We look for the pressure that brings the mean nearest-neighbour distance of BaHfTi2O7 (Imma) to 1.971 Å, allowing a deviation of 0.002 Å. Each run uses r2SCAN+rVV10 in the unnamed plane-wave code. Keep in mind that the crystal can be computed at 0, 4, 8, 12 and 16 GPa only.

Starting at 0 GPa, we obtain 2.012 Å. It is known that pressure usually brings the atoms closer together. Since the value so far is too high, this points the search toward 4 GPa, and that setting gives 2.000 Å. From a straight line through the two latest points, the target should be near 13.7 GPa. At 12 GPa, the nearest possible setting, we get 1.979 Å. A linear estimate based on the last two runs gives about 15.0 GPa. Running at the nearest setting, 16 GPa, yields 1.970 Å. This meets the target: at 16 GPa we obtain 1.970 Å, after four runs in total.

Here are all the runs in the sequence in which they were done.

\begin{tabular}{lr}
\hline
pressure (GPa) & mean nearest-neighbour distance (Å) \\
\hline
0 & 2.012 \\
4 & 2.000 \\
12 & 1.979 \\
16 & 1.970 \\
\hline
\end{tabular}